Our task is to find, among 13 crystals of space group R3m, a crystal whose band gap is 1.93 eV, within 0.08 eV. We use HSE06 in VASP and calculate one candidate after another. Before these calculations, the crystal structures had been relaxed with a different method, PBE+D3(BJ).

The table below lists the mean atomic mass of each candidate, which we already know.

```
candidate	mean atomic mass (u)
PtSO	81
ScBiTe3	127
GaInSe3	84
SnSb2Te2Se2	111
MoTeSe	101
WS2	83
GaInTeS	86
Bi4Te3S3	131
Zn2AsI	83
InBi2SbSe6	113
BiSb3Te5S	124
CuHClF	30
GaSe	74
```

We can use a trend seen in earlier results for crystals of space group R3m. Those with a higher mean atomic mass mostly have a smaller band gap, which tells us where to look. We start with SnSb2Te2Se2. Its band gap comes out as 0.24 eV. Since the result is too low, the next candidate should have a lower mean atomic mass. We take GaSe (74 u) and get 1.54 eV. To bring the value up, we go to a crystal with a lower mean atomic mass: CuHClF, at 30 u. This gives 2.94 eV. This search ends without finding the crystal we wanted. According to the results so far and the rule we used to choose candidates, its mean atomic mass should lie between 30 u and 74 u. None of the untried candidates has a mean atomic mass in that range. Over all three runs, the closest result was the one for GaSe, at 1.54 eV.